I looked for the shear strain between [001] and [110] that gives GaSb (zinc blende) a minimum direct gap of 1.15 eV, allowing 0.01 eV either way. The calculations use HISS in the unnamed plane-wave code. The crystal structures were relaxed beforehand with r2SCAN, not with the method used here. The available runs cover 0, +1.2, +2.4 and +3.6 % and nothing in between.

At +2.4 % the result is 1.04 eV. The result lies below the target. I do not yet know which way to go, so I try 0 %, which gives 1.15 eV. That is within the tolerance, so I ended the search here after two runs.